We want to find, among 15 crystals that contain aluminium, one whose minimum direct gap is 0.9 eV to within 0.2 eV. Each candidate is calculated in turn with HSE06 in VASP. The crystal structures had been relaxed beforehand with r2SCAN. Below we list the mean atomic mass of all candidates, which is already known.

| candidate | mean atomic mass (u) |
|---|---|
| Al2S3 (I4_1md) | 30.0 |
| MgAl2Se4 (I-42m) | 56.3 |
| Al2O3 (Cmcm) | 20.4 |
| Al2O3 (C2/m) | 20.4 |
| ScZn4AlO7 (P6_3/mmc) | 34.3 |
| CaHfAl2O6 (R32) | 36.9 |
| SrAlSnH (P3m1) | 58.6 |
| Al2Ga2SbP3 (Pm) | 51.0 |
| MgHfAl2O6 (R32) | 35.3 |
| TiAlCoRu (F-43m) | 58.7 |
| AlGaS2 (I4/mcm) | 40.2 |
| AlSiP (R3m) | 28.7 |
| SrHfAl2O6 (R32) | 41.6 |
| ScNb2AlO8 (Cm) | 32.1 |
| AlN (wurtzite) | 20.5 |

For crystals that contain aluminium, a higher mean atomic mass mostly goes with a smaller minimum direct gap, as earlier results show. We use this to choose among the candidates. Starting with AlN, we obtain 5.6 eV. Being above the target, this points to a higher mean atomic mass, so we try Al2Ga2SbP3 at 51.0 u. It yields 1.3 eV. Joining the two most recent results by a straight line, the target should lie at a mean atomic mass of roughly 53.8 u. We therefore try MgAl2Se4 (56.3 u) and obtain 3.2 eV. With MgAl2Se4 the result moved away from the target, so the mean atomic mass does not account for everything. Since the result is too high, we move to TiAlCoRu, whose mean atomic mass of 58.7 u is higher. Its result is 0.8 eV. It matches the target of 0.9 eV, and the search stops with this crystal.